We look for the biaxial strain in the (0001) plane that gives Pt2SnS6 (P-31m) a minimum direct gap of 0.81 eV, within 0.03 eV, using rev-vdW-DF2 calculations in CP2K 2026.2. For this exercise, the available settings are limited to -2, -1, 0, +1 and +2 %.

A first calculation at 0 % yields 1.02 eV. With the result above the target and only one run done, the direction is unclear. A run at -1 % gives 1.16 eV. The last step went the wrong way, so the next run is at +2 %, on the other side. It gives 0.76 eV. The target lies between the results at 0 % and +2 %, so the next run is at +1 %, between the two. It gives 0.89 eV. No setting meets the tolerance. The target of 0.81 eV lies between the results for +1 % and +2 %, two neighbouring settings, but neither is close enough. The closer one is +2 %, with 0.76 eV. A straight line between the two results reaches 0.81 eV at about +1.6 %.

All the runs from this section are collected in the following table, in the order they were carried out.

| strain (%) | minimum direct gap (eV) |
|---|---|
| 0 | 1.02 |
| -1 | 1.16 |
| 2 | 0.76 |
| 1 | 0.89 |